We want to find, among 8 crystals that contain chromium, a crystal with a shear modulus of 157.96 GPa, allowing 3.00 GPa either way. The shear modulus is calculated for one candidate after another with PBE in GPAW 26.7.0.

The following table collects the formation energy of each candidate from earlier calculations.

```
candidate  structure  formation energy (eV/atom)
CrN        rock salt                      -0.330
CrW3           Fm-3m                       0.060
CrSi2         I4/mmm                      -0.357
TaCrC2        P4/mmm                      -0.218
ZrCrN2        P4/mmm                      -1.033
CrH2        fluorite                       0.066
LiCrRu2      Heusler                       0.109
CrSi2         P6_422                      -0.344
```

When we look at earlier results for crystals that contain chromium, a higher formation energy tends to go with a lower shear modulus. That gives us a sensible way to choose.

Our first calculation is for CrN, with a result of 104.65 GPa.

To bring the value up toward the target, we try CrSi2 (I4/mmm), with a lower formation energy of -0.357 eV/atom. The result is 172.05 GPa.

The result is above the target. Following the rule of thumb, we move to a higher formation energy and choose CrSi2 (P6_422) (-0.344 eV/atom), which gives 158.18 GPa.

This crystal matches the target closely enough, and the search is complete.